Suppose we need the band gap of Al2GaInAs3P (Pm) to be 0.966 eV, within 0.005 eV. We find the biaxial strain in the (001) plane that achieves this by calculating with PBEsol in Quantum ESPRESSO at one setting after another. Runs were not possible at arbitrary settings. We could use 0, +0.5, +1 and +1.5 % and no others.

The first run, at 0 %, gives 0.995 eV. We started at the edge of the range of settings. That result was too high, which left only the settings on one side as candidates. Of these, +1 % came next, with a result of 0.966 eV. That is close enough to the target of 0.966 eV, and no further runs were needed. In total the search took two runs.